We want the biaxial strain in the (100) plane at which RuSn2 (I4/mcm) has a maximum zone-centre phonon frequency without LO shift of 223 cm⁻¹, within 1 cm⁻¹. To find it, runs are made with r2SCAN in the unnamed plane-wave code. Calculations can be run only at the following settings: -1.6, -0.8, 0, +0.8 and +1.6 %.

A first calculation at 0 % yields 229 cm⁻¹. The value is too high. A single run cannot tell us in which direction to move, so we try +1.6 % next, which gives 216 cm⁻¹. Drawing a straight line through the last two results, we expect the target at about +0.74 %. The nearest setting we can use is +0.8 %. It gives 223 cm⁻¹. The result falls within the tolerance, so no further runs are needed. In all, three runs were made.